Using LDA in GPAW 26.7.0, runs on Ti (P6/mmm) are made at several values of pressure until the volume per atom comes to 14.61 Å³, within 0.06 Å³. The accessible settings are limited to 0, 3, 6 and 12 GPa, and the answer is therefore confined to these values.

The series began at 0 GPa, with a result of 15.83 Å³.

Given that pressure lowers the volume per atom, a value that is too high indicates on which side the next setting should lie. Accordingly, 6 GPa was chosen and gave 15.16 Å³.

A linear estimate from the last two results places the target near 10.9 GPa. The run at 12 GPa, the closest setting available, gave 14.60 Å³.

This result falls within the accepted tolerance around the target of 14.61 Å³. No further setting was tested.